Candidates among crystals of three elements for a specified minimum direct gap

Using PBEsol0 in PySCF, I calculate the minimum direct gap of one candidate at a time, looking among 10 crystals of three elements for a value of 0.64 eV within 0.10 eV. Structures had been relaxed with PBE+D3(BJ) prior to these runs.

The table shows the mean atomic mass, which is known for all candidates.

| candidate | mean atomic mass (u) |
|---|---|
| AlAuBr4 (Cmmm) | 91 |
| Cd2AsBr (P3m1) | 95 |
| Ga4Se3S (P3m1) | 68 |
| CdHgCl4 (C2/m) | 76 |
| HgPbSe2 (P-6m2) | 141 |
| In4Se3S (P3m1) | 91 |
| Al4Se3S (P3m1) | 47 |
| Ag2ICl (P4mm) | 95 |
| TiAsCl (P3m1) | 53 |
| AlCuBr4 (Cmmm) | 68 |

For crystals of three elements, earlier results show mean atomic mass and minimum direct gap mostly moving in opposite directions: a higher mean atomic mass usually means a smaller minimum direct gap. I pick candidates accordingly.

The first candidate is AlAuBr4, and its minimum direct gap comes out as 1.69 eV.

Above the target, so the next candidate should have a higher mean atomic mass. Cd2AsBr, at 95 u, gives 0.67 eV.

This is the crystal I was looking for, so the search ends here.